The aim was an in-plane stress of 2.730 GPa for MgSiO3 (Pbcn), within 0.600 GPa, by adjusting the biaxial strain in the (001) plane. All runs were LDA calculations in VASP. The calculations can only be run at -2.4, -1.2, +1.2 and +2.4 %.

At +2.4 %, the starting point, the result was 5.572 GPa. So far the value had come out too high. As more stretching needs more tensile stress, the sensible next step was -1.2 %, and that run gave -3.176 GPa.

Drawing a straight line through the last two results gives about +1.2 % for the target. The closest setting I could use was +1.2 %, and there the result was 2.984 GPa. That falls within the tolerance, so no further runs were needed.

In case it's useful, here is the full set of runs, in the order they were done.

| strain (%) | in-plane stress (GPa) |
|---|---|
| 2.4 | 5.572 |
| -1.2 | -3.176 |
| 1.2 | 2.984 |